I search 11 crystals of space group I4/mcm that contain cobalt for a lattice parameter a of 5.5952 Å, allowing 0.0300 Å. One candidate at a time, I compute the lattice parameter a with PET-OMat-S in UPET. The mean atomic mass of each candidate is already known and listed below.

| candidate | mean atomic mass (u) |
|---|---|
| CoGe2 | 68 |
| Co2Pd | 75 |
| Co2Cu | 60 |
| Sc2Co | 50 |
| CoSn2 | 99 |
| Co2Ag | 75 |
| CoPb2 | 158 |
| Co2B | 43 |
| CoMo2 | 84 |
| Co2Ir | 103 |
| MnCo2 | 58 |

Among crystals of space group I4/mcm that contain cobalt, a higher mean atomic mass has mostly gone with a larger lattice parameter a in earlier results, and this guides my choice. My first choice is Co2Ag, which gives 5.8425 Å. The value is too high, so the next candidate is MnCo2, with a lower mean atomic mass of 58 u. It yields 5.5964 Å. This crystal is the answer, and I need no further candidates.